Screening crystals of space group P4/mmm that contain oxygen by mean nearest-neighbour distance

This search looks for a mean nearest-neighbour distance of 1.9615 Å, within 0.0100 Å, among 13 crystals of space group P4/mmm that contain oxygen. Each candidate is calculated in turn with r2SCAN in GPAW 26.7.0.

For guidance, the known mean atomic mass of each candidate appears below.

```
candidate   mean atomic mass (u)
MgTiAl2O6                  22.21
Sr2TiIrO6                  51.13
BaSrTi2O6                  41.67
Sr3HfTi2O9                 45.41
ZrTiSn2O6                  47.25
TaRuPb2O6                  79.24
Ba2ZrTiO6                  50.97
HfNbPb2O6                  78.18
SrTiAl2O6                  28.54
HfTiPb2O6                  73.68
Cs2SrV4O12                 39.43
K3TaBi2O9                  57.35
Ba2TiSnO6                  53.72
```

Among crystals of space group P4/mmm that contain oxygen, those with a higher mean atomic mass mostly have a larger mean nearest-neighbour distance, according to earlier results. The search uses this trend. The first candidate is Ba2TiSnO6. Its mean nearest-neighbour distance comes out as 2.1756 Å. This exceeds the target. The next candidate has a lower mean atomic mass. We choose SrTiAl2O6, with 28.54 u, which yields 1.9643 Å. The target is met by SrTiAl2O6, with 1.9643 Å. The search used two runs in total.